Formation energy across crystals of space group R3: locating a match

One candidate at a time, PBE calculations in VASP give the formation energy of 12 crystals of space group R3 until one reaches -0.632 eV/atom, within 0.090 eV/atom.

For each candidate, earlier calculations have already given the volume per atom:

| candidate | volume per atom (Å³) |
|---|---|
| GaIn2BiSe6 | 26.9 |
| Al3InO6 | 9.7 |
| LaScAlBiO6 | 13.4 |
| Cu2MoSnS6 | 19.6 |
| Ag6MoSiO8 | 15.8 |
| Li2WSnS6 | 22.3 |
| MnSnSe3 | 24.8 |
| TiFe2RuO6 | 10.5 |
| La2LuAlO6 | 14.2 |
| GaFe3O6 | 10.2 |
| TiFe2BiO6 | 11.8 |
| CoNi2TeO6 | 10.8 |

Earlier results for crystals of space group R3 show that a larger volume per atom mostly goes with a higher formation energy. This guides the choice.

To begin, GaIn2BiSe6 was calculated. It gives -0.393 eV/atom. Too high. A crystal with a smaller volume per atom comes next: MnSnSe3, at 24.8 Å³. It gives -0.378 eV/atom. The rule of thumb fails for MnSnSe3, whose result drifted from the target. More than volume per atom is at work. To bring the value down, the next candidate has a smaller volume per atom: Li2WSnS6 (22.3 Å³). It returns -0.624 eV/atom. This is the crystal that was looked for.